The aim was to identify, among 12 point defects in crystals that contain hafnium, a crystal whose change in volume per atom is 1.099 % to within 0.100 %, with each candidate calculated in turn by rVV10 in the unnamed plane-wave code. From earlier calculations, the distance to the site's neighbours is available for all candidates. These values are listed below.

```
candidate      crystal structure                      defect  mean distance to neighbours (Å)
Hf3Te2S4                    P3m1  Nb-doped, cell of 36 atoms                           2.5599
HfTe2                  CdI2 type  Sb-doped, cell of 27 atoms                           2.9001
Hf3WSe8                     Pmm2  Bi-doped, cell of 24 atoms                           3.2341
HfS2                   CdI2 type  Ir-doped, cell of 27 atoms                           2.4782
Zr2Hf3Se7S3                 P3m1  Br-doped, cell of 45 atoms                           2.8759
HfIn2Se3                  P2_1/m  Zn-doped, cell of 24 atoms                           3.1581
Zr2HfTe2Se2S2                 C2  Sb-doped, cell of 27 atoms                           2.8832
ZrHf3S8                    P-3m1  Ta-doped, cell of 36 atoms                           2.5151
Hf5Te3Se7                   P3m1  Nb-doped, cell of 45 atoms                           2.7704
HfTiSe2S2                   P3m1   P-doped, cell of 24 atoms                           2.5543
HfSnSeS3                    P3m1  As-doped, cell of 24 atoms                           2.7659
Hf2TiTaSe8                  C2/m  Sb-doped, cell of 36 atoms                           2.8592
```

For point defects in crystals that contain hafnium, earlier results indicate that the change in volume per atom is mostly larger where the distance to the site's neighbours is larger. We use this to guide the choice.

We began with Sb-doped Hf2TiTaSe8, whose change in volume per atom comes out as 0.784 %.

Since the result falls short of the target, we moved to a larger distance to the site's neighbours and calculated Sb-doped HfTe2 (2.9001 Å), obtaining −0.783 %.

For Sb-doped HfTe2, the result moved away from the target rather than toward it, indicating that more than the distance to the site's neighbours is at play. As the result is too low, Bi-doped Hf3WSe8 was taken next because of its larger distance to the site's neighbours, 3.2341 Å, and it gives 1.127 %.

Since this lies within the tolerance, this crystal is the one that was looked for, and three runs were needed in all.